We want to find the pressure at which Ta2O5 (C2/c) has a minimum direct gap of 4.00 eV, to within 0.01 eV. The calculations are done with r2SCAN in the unnamed code. For this question, only the settings 0, 3, 6 and 9 GPa are open to us in the runs.

The first run, at 0 GPa, gives 3.85 eV.

We started at the edge of the range of settings, and the value obtained there falls short of the target. This leaves only one side open. The second step therefore takes 3 GPa, and the calculation returns 3.94 eV.

A straight line through the two latest points gives about 5.0 GPa. We run the nearest available setting, 6 GPa, and get 4.00 eV.

With 4.00 eV at 6 GPa, the target of 4.00 eV is reached. In total, three runs were needed.

All of the runs discussed so far are gathered below, in the order in which they were made.

\begin{tabular}{lr}
\hline
pressure (GPa) & minimum direct gap (eV) \\
\hline
0 & 3.85 \\
3 & 3.94 \\
6 & 4.00 \\
\hline
\end{tabular}